## Finding a crystal with a chosen transverse speed of sound among crystals that contain iodine

The aim is to find which of 11 crystals that contain iodine has a transverse speed of sound of 1.752 km/s to within 0.030 km/s. Candidates are taken one at a time and calculated with PET-OMAD-S in UPET.

We start from results that are already available. Earlier calculations give the following values of volume per atom for the candidates.

| candidate | volume per atom (Å³) |
|---|---|
| Rb3LiI4 (Pm-3m) | 44.40 |
| CsPbICl2 (P4/mmm) | 39.72 |
| RbIO3 (R3m) | 17.81 |
| Cu2ICl (P-4m2) | 22.28 |
| Sr2IN (R-3m) | 26.02 |
| RbSnI3 (cubic perovskite) | 45.60 |
| BaSrAsI (R3m) | 37.44 |
| K3NaI4 (Pm-3m) | 40.69 |
| SrI2 (fluorite) | 41.11 |
| Cu2IN (C2) | 19.30 |
| RbI (CsCl type) | 41.24 |

In crystals that contain iodine, as earlier results show, the transverse speed of sound mostly decreases as the volume per atom becomes larger. This served as our guide in the search.

The search begins with Rb3LiI4. Its transverse speed of sound is 1.263 km/s. To bring the value up, we take Sr2IN, which has a smaller volume per atom (26.02 Å³). This gives 2.286 km/s. A straight-line estimate through the latest two results gives a volume per atom of about 35.61 Å³. Of the candidates not yet calculated, BaSrAsI lies nearest, at 37.44 Å³, and yields 1.737 km/s. This crystal therefore meets the requirement, which completes the search after three runs.